At which pressure does the density of Ge (Ia-3) come to 5.555 g/cm³, within 0.020 g/cm³? Runs with SevenNet-0 in SevenNet were made to find out. No runs were possible between or beyond the listed settings, which were 0, 1, 2, 3 and 4 GPa.

The search began at 0 GPa, which gave 5.515 g/cm³.
Because pressure raises the density and the value so far was too low, the setting 1 GPa was tried next. It gave 5.625 g/cm³.
The search ended without a match. The settings 0 GPa and 1 GPa are neighbours, and their results bracketed 5.555 g/cm³, yet both fell outside the tolerance. The nearest was 0 GPa, at 5.515 g/cm³. Linear interpolation between them placed the target at about 0.4 GPa.